Locating a required density among crystals that contain chlorine

From a set of 10 crystals that contain chlorine, a crystal with a density of 4.20 g/cm³, within 0.20 g/cm³, is to be found. For this, PBEsol+D3(BJ) calculations in VASP are carried out on one candidate after another. The table below gives the known mean atomic mass of every candidate.

```
candidate   structure  mean atomic mass (u)
Cs2InAgCl6      Fm-3m                  70.1
LiCl        rock salt                  21.2
AgCl        rock salt                  71.7
NaCl        CsCl type                  29.2
NaCl        rock salt                  29.2
ClO         CsCl type                  25.7
NaCl3           Pm-3n                  32.3
CaCl2          rutile                  37.0
SrCl2        fluorite                  52.8
BiClO          P4/nmm                  86.8
```

In earlier results for crystals that contain chlorine, the densities and mean atomic masses mostly rise together: a higher mean atomic mass goes with a higher density. The search draws on this.

The first candidate is SrCl2, with a calculated density of 3.29 g/cm³. As the value is too low, a candidate with a higher mean atomic mass is selected, namely Cs2InAgCl6, with 70.1 u. Its result is 4.32 g/cm³. The crystal thus meets the target of 4.20 g/cm³, and the search concludes.